This section looks for the biaxial strain in the (10-10) plane at which the minimum direct gap of Li6AsP (P-6m2) comes to 1.896 eV (to within 0.030 eV). The calculations use optB86b-vdW in VASP 6.6.1. Runs are possible at 0, +1.5, +3 and +4.5 % and at no other settings.

A first calculation at 0 % yields 2.104 eV.

With the first setting already at the limit of the range and its result too high, every remaining candidate lies on one side. Next in line is +1.5 %, with a result of 1.907 eV.

The result falls within the tolerance, so no further runs are needed. In all, two runs were made.